The aim was to find the pressure at which the band gap of SrSnO3 (Imma) reached 3.69 eV, within 0.03 eV. This was answered with HSE06 calculations in VASP 6.6.1. No runs were possible between or beyond the listed settings, which were 0, 2.5, 5, 7.5 and 10 GPa.

The run at 0 GPa came first and gave 3.49 eV.

After the first run at an extreme setting gave a value that was too low, the search was limited to settings on one side. The result for 2.5 GPa was 3.68 eV. That met the target of 3.69 eV within the tolerance, so the search stopped.